Here are 12 crystals that contain gallium. We want one whose band gap comes to 6.32 eV, within 0.20 eV. Candidates are calculated one after another with evGW0@r2SCAN in VASP 6.6.1. These calculations start from structures relaxed with r2SCAN. We already know the mean atomic mass of all candidates. Here it is:

```
candidate    structure  mean atomic mass (u)
Ga2O3             C2/m                 37.49
MgAlGaO4            Cm                 26.43
AlGa2In2As5        R3m                 77.07
YGaN2             R-3m                 46.66
GaBP2             P3m1                 35.62
Sc2GaInN4         C2/m                 41.31
GaIn2AsP2           Cm                 72.71
Al3Ga2As4P        Imm2                 55.11
AlGa7N8           P3m1                 39.19
AlGa3O6             R3                 33.21
AlGaIn2Te4       I-42m                104.59
LiGaSe2          I-42d                 58.65
```

Earlier results for crystals that contain gallium show a pattern. Those with a higher mean atomic mass mostly have a smaller band gap. That helps steer the search. We start with AlGaIn2Te4. The calculation gives 0.54 eV. The result falls short. We turn to a crystal with a lower mean atomic mass: Ga2O3, at 37.49 u. Its result is 4.72 eV. This is below the target. A candidate with a lower mean atomic mass should help, and MgAlGaO4 has one, at 26.43 u. Its result is 6.28 eV. This crystal is the one the search was looking for.